Screening of crystals that contain silicon for a target longitudinal speed of sound

Among 9 crystals that contain silicon, a crystal with a longitudinal speed of sound of 6.117 km/s within 0.100 km/s is sought. The longitudinal speed of sound is calculated for one candidate at a time, with PET-OMAD-S in UPET 0.3.1.

Values of volume per atom from earlier calculations are available for all candidates. They are given below.

```json
[
  {"candidate": "NbReSi4", "structure": "C2/m", "volume per atom (Å³)": 13.55},
  {"candidate": "W3Mo2Si10", "structure": "C2/m", "volume per atom (Å³)": 13.33},
  {"candidate": "WMoSi4", "structure": "Cmme", "volume per atom (Å³)": 13.33},
  {"candidate": "TiNiSi", "structure": "Pnma", "volume per atom (Å³)": 12.81},
  {"candidate": "Cu2HgSiTe4", "structure": "I-42m", "volume per atom (Å³)": 27.51},
  {"candidate": "Zr3HfSi4", "structure": "Pm", "volume per atom (Å³)": 17.14},
  {"candidate": "SiO2", "structure": "P4_12_12", "volume per atom (Å³)": 14.85},
  {"candidate": "Pt8Si5Ge3", "structure": "Pm", "volume per atom (Å³)": 15.35},
  {"candidate": "BaSi2", "structure": "P4_332", "volume per atom (Å³)": 24.78}
]
```

The choice is guided by earlier results for crystals that contain silicon, in which a larger volume per atom mostly came with a lower longitudinal speed of sound.

A value of 6.950 km/s is calculated for the first candidate, NbReSi4.

With the result too high, Zr3HfSi4 is calculated next, as its volume per atom of 17.14 Å³ is larger. The value obtained is 6.128 km/s.

This crystal is therefore the one sought, and the search ends after two runs.